## Share of Si replaced by Ge as a control on the shear modulus of Si (diamond)

The task was to find the share of Si replaced by Ge that brought the shear modulus of Si (diamond) to 49.02 GPa, within 0.50 GPa. Calculations were done with WC in SIESTA 5.4.2. The search was limited to the settings for which runs were possible, namely 0, 12.5, 50 and 75 %.

The search began at 50 %, with a result of 57.67 GPa. As the value was too high and the direction unclear, we made a second run at 0 %. The result was 59.72 GPa. The last step went the wrong way, so the next run was at 75 %, on the other side. It gave 49.35 GPa. The value was within the tolerance, which ended the search.